At which strain along [111] under uniaxial stress does the maximum zone-centre phonon frequency without LO shift of HfSiO4 (F-43m) equal 1081.56 cm⁻¹, within 0.80 cm⁻¹? PBEsol calculations in VASP 6.6.1 are used to answer this. Runs are available at -3.6, -2.4, -1.2 and 0 % and at no intermediate or further settings.

The first calculation is done at 0 % and gives 1070.91 cm⁻¹. The first run used a setting at one end of the available range, and the result was too low. Only settings on one side are therefore left, and −2.4 % was run next. It gave 1081.97 cm⁻¹. This meets the target within the tolerance. The search stops here, with two runs made in total.